Task: find the pressure at which Pt3Sn (Cu3Au type) has a density of 18.8 g/cm³ (tolerance 0.1 g/cm³). Calculations are run with PBEsol in VASP. Only the settings 0, 2, 4 and 8 GPa are available for calculation.

The first run is made at 0 GPa. Result: 18.2 g/cm³.

Result so far: too low. It is known that pressure raises the density. Accordingly, 4 GPa was run next and gave 18.5 g/cm³.

The last two runs, joined by a straight line, put the target near 8.0 GPa. At 8 GPa, the nearest available setting, 18.8 g/cm³ is obtained.

The result lies within the tolerance of the target, so the search was ended after three runs.

All runs are collected below in the order performed.

\begin{tabular}{lr}
\hline
pressure (GPa) & density (g/cm³) \\
\hline
0 & 18.2 \\
4 & 18.5 \\
8 & 18.8 \\
\hline
\end{tabular}